**Screening of crystals of space group P3m1 for a target longitudinal speed of sound**

To identify a crystal with a longitudinal speed of sound of 4.559 km/s (tolerance 0.100 km/s) among 13 crystals of space group P3m1, MACE-MPA-0 calculations were run in MACE for one candidate at a time.

For each candidate, the volume per atom was already available from earlier calculations and is listed here.

```
candidate	volume per atom (Å³)
InNiAg	16.54
Ga2InSbAs2	27.87
ZnCd2S3	24.20
Co3Ag2Ru	13.81
TaCoRe	14.86
Ti3V3Al2C4	11.81
TiNb2GeC4	13.14
NiAuSnBi	21.80
Zn2HgO3	14.18
MnMoAsP	14.21
NiSiN2	10.04
AlGa2SbAs2	25.76
Mg2ZnS3	22.21
```

For crystals of space group P3m1, previous results indicated that a larger volume per atom was mostly accompanied by a lower longitudinal speed of sound. This trend was used to choose the next candidate.

The first candidate was Co3Ag2Ru, for which the longitudinal speed of sound came out as 4.851 km/s.

The next candidate, TaCoRe, was chosen for its larger volume per atom of 14.86 Å³, because the previous value was too high. It gave 4.515 km/s.

This value agreed with the target of 4.559 km/s within the tolerance, and the crystal was taken as the one sought.